Which of these 9 crystals of space group Imm2 reaches a band gap of 2.5 eV, to within 0.1 eV? Candidates were calculated one by one, PBE in CP2K. The input structures are r2SCAN-relaxed. For guidance, the known mean atomic mass of every candidate is listed below.

| candidate | mean atomic mass (u) |
|---|---|
| LuScAlN3 | 48.15 |
| BaGe6N8 | 45.68 |
| Al2GaAs3 | 58.08 |
| TiV2W3N6 | 65.44 |
| CaGe6N8 | 39.19 |
| Zr2SiGeO8 | 34.26 |
| SrGe6N8 | 42.36 |
| Al2GaSb3 | 81.49 |
| Ta2W2Si7Ge | 83.23 |

In crystals of space group Imm2, the mean atomic mass and band gap have mostly moved in opposite directions in earlier results: a higher mean atomic mass, a smaller band gap. That is used to pick the next candidate.

I started with LuScAlN3. Result: 0.4 eV.

The result is too low. Zr2SiGeO8, whose mean atomic mass is 34.26 u and so lower, gives 2.4 eV.

That is close enough to 2.5 eV to be within the tolerance, so this crystal is the one sought.